## Determination of the pressure at which CoSi (P2_13) attains a specified transverse speed of sound

The aim is a transverse speed of sound of 4.24 km/s (tolerance 0.01 km/s) for CoSi (P2_13), to be reached by adjusting the pressure. All runs are carried out with UPET 0.3.1 at the PET-OMAD-S level. Runs are limited to the following settings: 0, 1.5, 3 and 4.5 GPa.

The first run, at 0 GPa, gives 4.18 km/s. The first run was made at an extreme of the available settings, and the value obtained was too low. Only the settings on one side therefore remain, and 3 GPa is taken next. It gives 4.24 km/s. Agreement with the target within the tolerance is reached, and the search is closed, two runs having been made.